# Finding the strain along [001] under uniaxial stress that gives Ba3SrZr2O8 (Amm2) a set density

We want the strain along [001] under uniaxial stress at which the density of Ba3SrZr2O8 (Amm2) reaches 5.555 g/cm³, within 0.006 g/cm³. SevenNet-l3i5 calculations in SevenNet 0.13.0 answer this. Our data set gives results at -1.5, 0, +1.5 and +3 % only.

We start at 0 %. The result is 5.595 g/cm³. Here stretching a crystal usually lowers its density. Our result is too high, so +3 % is the sensible next step. It yields 5.508 g/cm³. We draw a straight line through the last two results. It hits the target near +1.4 %. We run at +1.5 %, the closest setting, and get 5.553 g/cm³. This meets the target of 5.555 g/cm³. The search ends.